The question is at which strain along [001] under uniaxial stress the uniaxial stress of Nb2Co2SiGe (P-4m2) equals −3.4 GPa, to within 0.7 GPa. It is answered by HSE06 calculations carried out in VASP 6.6.1. Runs are available only at the following settings: -2.4, -1.2, +1.2 and +2.4 %.

At −2.4 %, the calculated value is −7.9 GPa. As more stretching needs more tensile stress, a value that is too low indicates on which side to continue. The next run uses +1.2 % and yields 3.5 GPa. A straight line through the last two runs reaches the target at about −1.0 %. The nearest available setting is −1.2 %, which gives −3.8 GPa. The search is terminated: the tolerance is satisfied after three runs.

All runs described above are listed below in order of execution.

| strain (%) | uniaxial stress (GPa) |
|---|---|
| −2.4 | −7.9 |
| 1.2 | 3.5 |
| −1.2 | −3.8 |